## Minimum direct gap of crystals of three elements: selection of a candidate

The minimum direct gap of 11 crystals of three elements is calculated one candidate after another with PBEsol in SIESTA, until one is within 0.1 eV of 3.8 eV.

Values of the mean nearest-neighbour distance from earlier calculations are available for the candidates and are summarised below.

<table>
<tr><th>candidate</th><th>structure</th><th>mean nearest-neighbour distance (Å)</th></tr>
<tr><td>YAl3N4</td><td>Pm</td><td>1.9238</td></tr>
<tr><td>CaCN2</td><td>R-3m</td><td>1.5527</td></tr>
<tr><td>Ti3GeO8</td><td>P2/m</td><td>1.9300</td></tr>
<tr><td>Mg2Zn3O5</td><td>R3m</td><td>1.9707</td></tr>
<tr><td>ZrHf3O8</td><td>Cmmm</td><td>2.1844</td></tr>
<tr><td>Al3SbAs2</td><td>I-4m2</td><td>2.5183</td></tr>
<tr><td>Na2CO3</td><td>C2/m</td><td>1.6810</td></tr>
<tr><td>TaVO5</td><td>Cmcm</td><td>1.8043</td></tr>
<tr><td>Ga2SiS</td><td>I-42d</td><td>2.4005</td></tr>
<tr><td>Sc3C2Cl</td><td>P-3m1</td><td>2.3341</td></tr>
<tr><td>Li2CN2</td><td>I4/mmm</td><td>1.5865</td></tr>
</table>

The choice was guided by earlier results for crystals of three elements, in which a larger mean nearest-neighbour distance mostly comes with a smaller minimum direct gap.

1. The first candidate is ZrHf3O8, with a minimum direct gap of 3.4 eV.
2. The result is too low, so a crystal with a smaller mean nearest-neighbour distance is chosen next: Mg2Zn3O5, with 1.9707 Å. It gives 1.3 eV.
3. The result for Mg2Zn3O5 moved away from the target, against the rule of thumb. The mean nearest-neighbour distance therefore does not determine the result alone. Since the value is too low, the next candidate should have a smaller mean nearest-neighbour distance. CaCN2 (1.5527 Å) is chosen and gives 4.2 eV.
4. From the last two results, a linear estimate gives roughly 1.6104 Å for the mean nearest-neighbour distance. The candidate left that comes nearest is Li2CN2 (1.5865 Å). It gives 3.8 eV.

This is the crystal being searched for, and the search ends after four runs.